We look for a crystal among 14 crystals that contain caesium whose minimum direct gap is 6.029 eV, to within 0.200 eV. Each candidate is calculated in turn with HSEsol, using VASP. Before these calculations, all structures were relaxed with PBEsol.

The following table lists the candidates together with their known mean atomic mass.

| candidate | structure | mean atomic mass (u) |
|---|---|---|
| CsKNiF6 | F-43m | 38.30 |
| Cs2LaAgCl6 | Fm-3m | 72.53 |
| Cs2SnI6 | Fm-3m | 127.33 |
| CsMgF3 | cubic perovskite | 42.84 |
| CsNaPb2Br6 | P4/mmm | 104.97 |
| CsGeBr3 | R3m | 89.05 |
| Cs2SnCl6 | Fm-3m | 66.36 |
| CsCu2Br3 | Cmcm | 83.29 |
| CsNa2CuSe2 | P4mm | 66.73 |
| CsNa2CuTe2 | P4mm | 82.94 |
| CsKSe | half-Heusler | 83.66 |
| CsTlF2 | P4/mmm | 93.82 |
| CsSb2Se4 | P-1 | 98.90 |
| CsNaF2 | P4/mmm | 48.47 |

Among crystals that contain caesium, a higher mean atomic mass has mostly gone together with a smaller minimum direct gap in earlier results. The search uses this as a guide.

For CsCu2Br3, the first crystal calculated, the result is 3.353 eV.

That is below the target, so we choose CsNaF2, whose mean atomic mass of 48.47 u is lower. It gives 5.984 eV.

This crystal is the one sought, and the search ends with two runs in total.